Search over strain along [001] under uniaxial stress for NaH (rock salt). Goal: birefringence = 0.0036 within 0.0020. Runs: PBEsol, VASP. Runs are available only at -2.4, -1.2, 0, +1.2 and +2.4 %.

Start at 0 %. Result: 0.0000.

Too low. One run does not show the direction, so a second run at -1.2 %: -0.0086.

Further from the target after the last step. Other side, at +1.2 %, gives 0.0083.

The two neighbouring settings 0 % and +1.2 % bracket the target of 0.0036, yet both results are outside the tolerance, so the search stops here. Nearest result: 0.0000, for 0 %. Linear estimate of where the target would be reached: +0.5 %.

Summary of all runs above, oldest first:

```
strain (%)  birefringence, extraordinary less ordinary index
0                                                     0.0000
-1.2                                                 -0.0086
1.2                                                   0.0083
```